Calculations with PBE in VASP were used to determine the biaxial strain in the (0001) plane at which Li2TaNbO6 (R-3) attains a band gap of 2.68 eV, within 0.01 eV. Within this study, runs can be made at -1.5, 0, +1.5 and +3 % and at no other setting.

The first run, at -1.5 %, gives 2.83 eV. +1.5 % was tried next, because the first run, made at the end of the range of settings, gave a value that was too high and left candidates on one side only. It gave 2.74 eV. A straight line through the last two runs reaches the target at about +3.5 %. The nearest available setting, +3 %, gives 2.68 eV. This lies within the tolerance, and the search for 2.68 eV ended after three runs.